I had 13 crystals that contain manganese and wanted one with a minimum optical phonon frequency of 33.04 cm⁻¹, give or take 4.00 cm⁻¹. Using PBE in VASP 6.6.1, I calculated the minimum optical phonon frequency for one candidate after another. Here is the bulk modulus of each candidate, as found in earlier calculations.

\begin{tabular}{lrr}
\hline
candidate & structure & bulk modulus (GPa) \\
\hline
Ta2VMn & P2/m & 202 \\
MnInNi2 & Heusler & 134 \\
MnCdTe2 & R3m & 37 \\
MnHgS2 & P3m1 & 55 \\
MnCdS2 & P-3m1 & 76 \\
MnB2 & P6/mmm & 264 \\
MnPt3 & Cu3Au type & 217 \\
MnAlNiPd & P4mm & 146 \\
MnZnSO & P3m1 & 84 \\
KMnS2 & C2/c & 23 \\
MnNi2Sn & Heusler & 141 \\
Mn3Pt & Cu3Au type & 250 \\
MnFeNi2 & P4/mmm & 155 \\
\hline
\end{tabular}

For crystals that contain manganese, earlier results show a clear tendency: a higher bulk modulus mostly comes with a higher minimum optical phonon frequency. I let this guide the choice.

The first candidate is Ta2VMn, and its minimum optical phonon frequency comes out as 111.62 cm⁻¹.

Since the value is too high, I chose MnInNi2, with a bulk modulus of 134 GPa, which is lower. The result is 147.34 cm⁻¹.

The rule of thumb failed for MnInNi2, whose result moved away from the target. So the bulk modulus is only part of the picture, and I continued. Since the value is too high, I chose MnCdTe2, with a bulk modulus of 37 GPa, which is lower. The result is 33.59 cm⁻¹.

So this is the crystal the search was meant to find.